Target: a gap between filled and empty levels of 0.679 eV, within 0.030 eV, among 10 point defects in crystals that contain silicon. Candidates are computed in turn with r2SCAN in the unnamed plane-wave code.

Earlier calculations give the change in volume per atom of each candidate:

\begin{tabular}{lrrr}
\hline
candidate & crystal structure & defect & change in volume (\%) \\
\hline
BaCuSi2P3 & P2\_1/m & Na-doped, cell of 42 atoms & -1.34 \\
SrSiO3 & cubic perovskite & S-doped, cell of 40 atoms & 8.77 \\
GaCuSiSe4 & I-4 & Zn-doped, cell of 35 atoms & 0.08 \\
SnSiO4 & C222\_1 & Ga-doped, cell of 24 atoms & -1.03 \\
Si3N4 & P6\_3/m & Pt-doped, cell of 42 atoms & 1.44 \\
ZnCu2SiTe4 & I-42m & Hg-doped, cell of 32 atoms & 1.37 \\
ZrSiO4 & I4\_1/amd & Bi-doped, cell of 48 atoms & 3.73 \\
Ni2SiO4 & spinel & As-doped, cell of 56 atoms & 1.49 \\
SiSn6O8 & F-43m & Bi-doped, cell of 30 atoms & -0.81 \\
CdSiP2 & I-42d & Ga-doped, cell of 32 atoms & 0.84 \\
\hline
\end{tabular}

Earlier results for point defects in crystals that contain silicon show that a larger change in volume per atom mostly goes with a larger gap between filled and empty levels, which guides the choice.

The search starts with Ga-doped CdSiP2, which gives 0.000 eV. Since the result falls short of the target, the next candidate is chosen with a larger change in volume per atom. This is Bi-doped ZrSiO4, with a change in volume per atom of 3.73 %, and its calculation yields 0.736 eV. The result is too high. Next comes As-doped Ni2SiO4, whose change in volume per atom is smaller (1.49 %). It gives 0.687 eV. With this result the search has found its crystal, after three runs.